Screening crystals of three elements for a target density

Which of 11 crystals of three elements has a density of 6.6 g/cm³, within 0.2 g/cm³? The density is calculated for one candidate at a time, with rigid-ion Morse in LAMMPS. The candidates and their known mean atomic masses are listed below.

| candidate | structure | mean atomic mass (u) |
|---|---|---|
| ZrTi3O8 | Pm | 30.2 |
| ScAl3O6 | P-3m1 | 22.2 |
| ZrSnO4 | I4_1/a | 45.7 |
| MgSnO3 | R3c | 38.2 |
| ZnSnO3 | Pnma | 46.4 |
| ZrSi2O6 | C2/c | 27.0 |
| Sr2TiO4 | I4/mmm | 41.0 |
| Ti3SiO8 | Cmmm | 25.0 |
| Zr3GeO8 | I-42m | 39.5 |
| GeSnO4 | R-3m | 42.6 |
| Mg3MnO4 | Pm-3m | 24.0 |

Among crystals of three elements, a higher mean atomic mass mostly goes with a higher density. This follows from earlier results and guides the search.

First, ScAl3O6 is calculated. The result is 3.9 g/cm³. The value falls short of the target. Zr3GeO8, whose mean atomic mass is higher at 39.5 u, is calculated next. It gives 5.9 g/cm³. The last two results, on a straight line, put the target near 45.6 u in mean atomic mass. The nearest remaining candidate, ZrSnO4 (45.7 u), gives 6.7 g/cm³. This crystal is the one we looked for. The search ends here.